**Search among crystals of space group P3m1 for a target effective electron mass**

A crystal with an effective electron mass of 0.493 mₑ, within 0.020 mₑ, is sought among 14 crystals of space group P3m1. One candidate at a time is calculated with r2SCAN in VASP. Earlier calculations provide the minimum direct gap for every candidate. The following table collects these values.

| candidate | minimum direct gap (eV) |
|---|---|
| Al5GaN6 | 4.0 |
| AlCuNF | 1.6 |
| Ga6As5P | 1.0 |
| Cd5HgSe3S3 | 0.7 |
| GeSn2Te2Se | 0.5 |
| AlIn3N4 | 0.6 |
| Y3Al2BN6 | 2.3 |
| GaIn4B3N8 | 0.4 |
| Si6Ge5Sn | 0.4 |
| Mg5HgTe3S3 | 0.7 |
| CaMg2AsP | 2.7 |
| YGa2BN4 | 2.1 |
| ZnPb3Se2S2 | 1.9 |
| Lu2YSc3O9 | 4.3 |

The choice of candidates is guided by earlier results for crystals of space group P3m1. In these, the effective electron mass is mostly larger when the minimum direct gap is larger. Candidate 1 is Mg5HgTe3S3. Its effective electron mass is 0.227 mₑ. Too low a result calls for a larger minimum direct gap. The candidate AlCuNF, at 1.6 eV, gives 0.498 mₑ. This crystal meets the target within the tolerance. The search is complete.